K3NaCu4Mo4N8 (I-4m2): the pressure that gives a chosen lattice parameter c

Search over pressure for K3NaCu4Mo4N8 (I-4m2). Target lattice parameter c: 11.92 Å within 0.03 Å. Each run is a PBE calculation in VASP. The available settings are 0, 1.5, 3, 4.5 and 6 GPa. No others can be run.

Run 1, at 0 GPa: 12.40 Å.

The value so far is too high. It is known that pressure usually shortens the lattice parameters. So the next setting is 1.5 GPa. It gives 12.21 Å.

The change was in the right direction. A further step to 3 GPa gives 12.05 Å.

A straight line through the last two runs reaches the target at about 4.2 GPa. The nearest available setting is 4.5 GPa. It gives 11.92 Å.

This is close enough. The search is complete after four runs.